### Screening crystals that contain bromine for a target elastic constant C33

This brief records a search among 12 crystals that contain bromine for an elastic constant C33 of 58.2 GPa (tolerance 4.0 GPa). Each candidate is calculated in turn with UPET at the PET-OMat-S level.

The formation energy of each candidate is known from earlier calculations and is listed below.

```
candidate    structure  formation energy (eV/atom)
Cs4NbBiBr12       R-3m                     -1.4528
BaNa2BrN        P4/mmm                     -0.6999
NaHgBr2           R-3m                     -0.8983
MgCuAsBr        P4/mmm                     -0.2857
MgCuSbBr        P4/mmm                     -0.2256
Cu2SbBr           R-3m                     -0.0160
Na5BrCl4        I4/mmm                     -1.8962
Cs2MgPbBr6      P4/mmm                     -1.5733
ScV2BrN2         P-6m2                     -0.9612
MgCuPBr         P4/mmm                     -0.2571
CsSnBrCl2       P4/mmm                     -1.5370
MgCuBiBr        P4/mmm                     -0.1285
```

Among crystals that contain bromine, a higher formation energy has in earlier results mostly gone together with a higher elastic constant C33. The search makes use of this tendency.

The search starts with MgCuAsBr, and the result is 132.4 GPa.

The result is too high, so a crystal with a lower formation energy is taken next: BaNa2BrN, with a formation energy of -0.6999 eV/atom. It gives 55.4 GPa.

This is the crystal that was sought, and the search ends here.